The question addressed here is which biaxial strain in its plane yields a film height of 2.928 Å for TiSnSeS3 (single layer), within 0.006 Å. It is answered by LDA calculations in GPAW. Runs can be carried out at 0, +1, +2 and +3 % and at no other settings.

The search is started at +1 %, which yields 3.007 Å. This value is too high. Since a single run does not show in which direction the setting must be changed, a second calculation is performed at +2 %, which gives 2.969 Å. The last two runs define a straight line that meets the target near +3.1 %. The closest setting that can be used is +3 %, which gives 2.926 Å. The target value, 2.928 Å, is thus reached within the tolerance, and the search was stopped.